The task is to find the strain along [0001] under uniaxial stress at which Al2GaB2N5 (R3m) has a volume per atom of 8.86 Å³, to within 0.01 Å³. I use PBE in VASP for the runs. Only the following settings can be used for a run: -3.6, -2.4, -1.2 and 0 %.

Starting at 0 %, I get 9.00 Å³. So far the result has been too high. Stretching a crystal usually gives it more volume, which is why I chose −2.4 % for the next run. The result was 8.86 Å³. The search is complete after two runs, as the result falls within the tolerance.